For ScAl2GaN4 (P-42m), we search for the pressure at which the lattice parameter a equals 4.43 Å within 0.01 Å. All runs use PBEsol in Quantum ESPRESSO 7.5. The set of possible settings consists of 0, 5, 10 and 15 GPa and nothing in between.

We begin with 0 GPa. The result is 4.51 Å.

We know that pressure usually shortens the lattice parameters. With the current value too high, this points to 10 GPa, which yields 4.43 Å. We accept this result, since it falls within the tolerance around the target 4.43 Å. The search ends after two runs.